At which pressure does TaVO5 (I4mm) reach a lattice parameter c of 8.7563 Å, to within 0.0500 Å? This is settled by PBE calculations run in CP2K. Of all possible settings, only 0, 4, 8 and 16 GPa can be used in a run.

The search starts at 0 GPa, which gives 9.1631 Å. Current result is too high, and pressure usually shortens the lattice parameters. That points to 4 GPa, which comes out at 8.9767 Å.

From the last two runs, a linear estimate gives roughly 8.7 GPa. The closest setting that can be run is 8 GPa, and it yields 8.7760 Å. Close enough to 8.7563 Å. Done after three runs.